Using MACE-MPA-0 in MACE, we look for the strain along [111] under uniaxial stress that brings the volume per atom of SrTiO3 (cubic perovskite) to 12.341 Å³, within 0.010 Å³. We treat the settings as a discrete list: 0, +0.75, +1.5 and +2.25 %. A run at any value outside this list is not possible.

At +2.25 %, our first run yields 12.409 Å³. The value so far is too high. Since stretching a crystal usually gives it more volume, we move to +1.5 %, which gives 12.361 Å³. The value approaches the target but does not reach it. At +0.75 %, further along, we get 12.312 Å³. Settings +0.75 % and +1.5 % are neighbours, and their results bracket 12.341 Å³. Neither result is close enough. We report +1.5 % as the closest, at 12.361 Å³, and a linear interpolation puts the target near +1.19 %.